The aim is to find, among 12 crystals that contain arsenic, one with a maximum zone-centre phonon frequency without LO shift of 258.4 cm⁻¹, within 7.0 cm⁻¹. Candidates are calculated one at a time with PBEsol in GPAW 26.7.0. For the candidates, earlier calculations provide the bulk modulus listed here.

```
candidate     structure  bulk modulus (GPa)
Ga2SbAs            P3m1                59.6
Al3SbAsP           Imm2                69.3
In2AsP              R3m                60.9
Ca2Y2As2C         P-6m2                62.0
Al4SbAs3           Pmm2                66.8
Cs4MnAs2Cl12       R-3m                16.6
RbSnAs           P6_3mc                27.6
Al2SbAs             R3m                61.2
AlGa3SbAs3           Cm                65.8
In3SbAsP           Imm2                54.9
Al4BiAs3           P3m1                62.1
CdSnAs2           I-42d                55.7
```

Earlier results for crystals that contain arsenic show that those with a higher bulk modulus mostly have a higher maximum zone-centre phonon frequency without LO shift, and this guides the choice. For the first candidate, Al2SbAs, the result is 356.5 cm⁻¹. RbSnAs follows, as its bulk modulus of 27.6 GPa is lower and the last result was too high. The result is 211.1 cm⁻¹. Too low. Next comes CdSnAs2, whose bulk modulus is higher at 55.7 GPa, and it gives 224.0 cm⁻¹. Since the result is too low, In2AsP is chosen for its higher bulk modulus (60.9 GPa). It gives 303.9 cm⁻¹. Drawing a straight line through the last two results points to a bulk modulus of about 57.9 GPa. Ga2SbAs, with 59.6 GPa, is nearest among those left and gives 253.7 cm⁻¹. With the target of 258.4 cm⁻¹ met within the tolerance, this crystal is the one that was looked for.